The question here is which biaxial strain in the (110) plane gives Co9S8 (Fm-3m) a density of 5.80 g/cm³, within 0.01 g/cm³. We calculate the density with r2SCAN, using VASP. The calculations are possible at -1.5, -0.75, 0, +0.75 and +1.5 % and at no other setting.

We begin with a run at 0 %, which gives 5.70 g/cm³.

So far the result is too low. We know that stretching a crystal usually lowers its density. This points to −1.5 %, which yields 5.80 g/cm³.

The search stops here, with two runs in total, because this value matches 5.80 g/cm³ closely enough.